Finding the share of As replaced by P that gives AlAs (zinc blende) the wanted transverse speed of sound

Goal: find the share of As replaced by P at which the transverse speed of sound of AlAs (zinc blende) reaches 3.63 km/s, within 0.05 km/s. Calculations with PBEsol in Quantum ESPRESSO answer this. Possible settings: 0, 25, 50, 75 and 100 % only.

First run at 0 % gives 3.27 km/s. 50 % comes next, because the first run, made at an extreme setting, gave too low a value and left settings on one side only. Result: 3.73 km/s. The results at 0 % and 50 % bracket the target. A run at 25 %, in between, gives 3.48 km/s. Search ends without a match. 3.63 km/s lies between the results of the neighbours 25 % and 50 %, yet both miss the tolerance. 50 % comes closest at 3.73 km/s, and linear interpolation puts the target near 40 %.

Full run list, in order:

| share replaced (%) | transverse speed of sound (km/s) |
|---|---|
| 0 | 3.27 |
| 50 | 3.73 |
| 25 | 3.48 |